Among 11 crystals that contain gallium, which one reaches a minimum direct gap of 0.73 eV within 0.07 eV? The minimum direct gap is calculated for a single candidate at a time, using r2SCAN in GPAW 26.7.0. Before these calculations, the structures were relaxed with a different method, PBEsol.

The table below lists the known mean atomic mass of each candidate.

```
candidate          mean atomic mass (u)
ScGa2N3 (P3m1)                       38
GaIn2N3 (P-3m1)                      57
GaIn2Cu3O6 (C2/m)                    49
GaAlN2 (Pmn2_1)                      31
Ga2InN3 (P-3m1)                      49
CaGaGeH (P3m1)                       46
GaAgSe2 (I-42d)                      84
AlGaIn2S6 (P-6m2)                    52
GaAlAs2 (Cm)                         62
ScGa2InN4 (P-42m)                    44
Al2GaInN4 (P-42m)                    37
```

Among crystals that contain gallium, a higher mean atomic mass has mostly gone together with a smaller minimum direct gap in earlier results. This helps us decide which candidate to try.

For the first candidate, GaIn2Cu3O6, the calculation gives 1.44 eV. The value is too high. GaAlAs2 has a higher mean atomic mass, namely 62 u, so it comes next, giving 1.42 eV. That is too high, so next comes a crystal with a higher mean atomic mass: GaAgSe2, whose mean atomic mass is 84 u. It gives 0.77 eV. This crystal meets the target of 0.73 eV within the tolerance, which ends the search after three runs.